Which of these 13 crystals that contain rubidium has a formation energy of -1.126 eV/atom, within 0.100 eV/atom? I calculated the formation energy with PBEsol in CP2K, one candidate at a time. Earlier calculations already give the volume per atom for all candidates. Here they are:

| candidate | structure | volume per atom (Å³) |
|---|---|---|
| CsRbTl2Cl6 | F-43m | 33.66 |
| RbLaTiO4 | I4mm | 16.37 |
| Rb2KNbO8 | I-42m | 16.14 |
| CsRbSnPbCl6 | P2/m | 34.15 |
| RbClO3 | P2_1/m | 19.99 |
| RbAu3Se2 | P-3m1 | 27.99 |
| RbAgI2 | P-3m1 | 36.51 |
| RbNa2BiI6 | Fm-3m | 53.10 |
| RbLaSn2O6 | P4/mmm | 14.05 |
| Rb2TaNbO6 | Fm-3m | 13.12 |
| RbAg3Cl4 | Pm-3m | 23.92 |
| Cs2Rb2Au7Sn2 | R3m | 30.95 |
| RbHf2GaO6 | P4/mmm | 14.31 |

The choice follows a trend seen earlier among crystals that contain rubidium, where a larger volume per atom mostly goes with a higher formation energy. For RbHf2GaO6, the first one I calculated, the formation energy is -2.736 eV/atom. Too low. I moved to RbAgI2, whose volume per atom is larger at 36.51 Å³, and got -0.949 eV/atom. A straight line through the last two results puts the target at a volume per atom of about 34.31 Å³. The nearest candidate left is CsRbSnPbCl6 (34.15 Å³), and it gives -1.543 eV/atom. After three runs, the search ends without a match. Going by the results so far and the rule I used to pick candidates, the crystal I am after should have a volume per atom between 34.15 Å³ and 36.51 Å³, but none of the untried candidates falls in that range. The closest I got was RbAgI2, at -0.949 eV/atom.